Using r2SCAN in Quantum ESPRESSO, the minimum direct gap is calculated for one candidate after another, in order to find which of 11 crystals that contain zinc reaches 1.324 eV within 0.100 eV. The crystal structures had been relaxed with PBEsol before these calculations.

For each candidate, the already known mean atomic mass is listed below.

```
candidate   structure  mean atomic mass (u)
CaZn2Cd3S6       P3m1                 58.37
ZnO         rock salt                 40.69
MgZnPI           P3m1                 61.89
Zn5CdS6          P3m1                 52.64
MgZnO2         Pmc2_1                 30.42
TiZnO3           Imma                 32.25
ZnF2           rutile                 34.46
ZnSiO3           Pnma                 28.29
ZnCl2            Pnnm                 45.43
SrZnO2           Pnma                 46.25
LiZnAgS2        I-4m2                 48.86
```

Among crystals that contain zinc, the minimum direct gap has in earlier results mostly fallen as the mean atomic mass rises, and the search is guided accordingly.

The first candidate is ZnCl2, whose minimum direct gap comes out as 3.996 eV. As the value exceeds the target, the next candidate should have a higher mean atomic mass. This is MgZnPI, at 61.89 u, which gives 1.271 eV. This crystal is therefore the one sought, and the search ends.